# Setting the pressure to hit a target volume per atom for RuS2 (Pa-3)

I looked for the pressure at which RuS2 (Pa-3) has a volume per atom of 14.07 Å³, within 0.03 Å³. The runs used PBEsol in Quantum ESPRESSO 7.5. The calculations can only be done at 0, 3, 6 and 9 GPa, so those are the values to pick from.

First I tried 0 GPa. The result was 14.46 Å³. The value is too high. From physics, pressure lowers the volume per atom. So the next run uses 3 GPa. The result is 14.26 Å³. Drawing a straight line through the last two points gives about 5.8 GPa. The closest I could run was 6 GPa, which gave 14.06 Å³. This lies within the tolerance of the target. The search took three runs.